Which of 9 crystals that contain sulfur has a density of 7.362 g/cm³, within 0.100 g/cm³? We calculate the density with rev-vdW-DF2 in VASP 6.6.1, one candidate at a time. The mean atomic mass is already known for every candidate. Here it is:

```
candidate	mean atomic mass (u)
Al8Te2Se3S3 (Cm)	50
GaSb3Te2SeS3 (Cm)	87
Sc2GeTe2S2 (R3m)	69
Ti2SeSO (P-6m2)	45
Ge4SnTe4S (R3m)	95
ZnPb5Se2S4 (Amm2)	116
In4TeSeS2 (Cm)	91
Pt2Se3S (P3m1)	110
Ga4In4Se7S (Pm)	83
```

To choose, we use what earlier results show for crystals that contain sulfur. Those with a higher mean atomic mass mostly have a higher density as well.

We start with In4TeSeS2. The result is 5.041 g/cm³.

We are below the target. So we look for a higher mean atomic mass. ZnPb5Se2S4, at 116 u, gives 7.413 g/cm³.

It meets the target within the tolerance. We have found our crystal.